I want the pressure at which the volume per atom of CoPd3 (P4/mmm) reaches 13.937 Å³, within 0.100 Å³. I calculate it with SevenNet-l3i5 in SevenNet 0.13.0. I have no settings other than 0, 4, 8 and 16 GPa to work with.

At 0 GPa the result is 14.541 Å³. The value so far is too high. Since pressure lowers the volume per atom, I moved to 8 GPa, which gave 13.713 Å³. From a straight line through the last two runs: about 5.8 GPa. Next run at 4 GPa, the closest I can use. Result: 14.199 Å³. No setting meets the tolerance. The target lies between the results of 4 GPa and 8 GPa, but neither is close enough. The closer one is 8 GPa, with 13.713 Å³. A straight line between the two results reaches 13.937 Å³ at about 6.2 GPa.